For Al5Cu4Ag3 (Cmm2), the pressure giving a volume per atom of 15.42 Å³, to within 0.10 Å³, was sought through a series of calculations with PET-OMat-S in UPET. At no setting other than 0, 5, 10 and 20 GPa was a run possible.

At 20 GPa, the starting point, the result was 13.37 Å³.

It was known that pressure lowers the volume per atom. As the value was too low, 5 GPa was chosen next, and it gave 14.76 Å³.

The straight line through the two most recent results crossed the target near -2.1 GPa. At 0 GPa, the nearest available setting, the result was 15.47 Å³.

With this value inside the tolerance, the search was complete after three runs.